At what share of Se replaced by S does the ionisation energy of PtSe2 (single layer) reach 6.45 eV, within 0.04 eV? Calculations with HSE06 in VASP 6.6.1 are used to answer this. The calculations start from structures relaxed beforehand with PBE. The available runs are limited to the settings 0, 33.3, 66.7 and 100 %.

A first run at 100 % gives 7.04 eV. At the extreme setting used first, the value was too high. This leaves only the settings on one side to be tried. The run at 66.7 % gives 6.67 eV. A straight line through the last two runs reaches the target at about 47 %. The nearest available setting, 33.3 %, gives 6.44 eV. That result lies within the tolerance, and the search is complete.